Setting the density of La2ScAlO6 (P4/mmm) by varying the pressure

The aim here is to find the pressure at which the density of La2ScAlO6 (P4/mmm) comes to 6.31 g/cm³, within 0.03 g/cm³. Each step is a PBE calculation run in Quantum ESPRESSO 7.5. Since calculations could be done at 0, 5, 10 and 20 GPa only, the question must be answered among these values.

We begin at 5 GPa and obtain 6.17 g/cm³. The value so far is too low. Since pressure raises the density, the next setting to try is 20 GPa, which gives 6.60 g/cm³. Fitting a straight line to the last two runs puts the target at about 9.9 GPa. We take 10 GPa, as close as we can get, and find 6.32 g/cm³. We have thus reached 6.31 g/cm³ within the tolerance, and the search finishes here.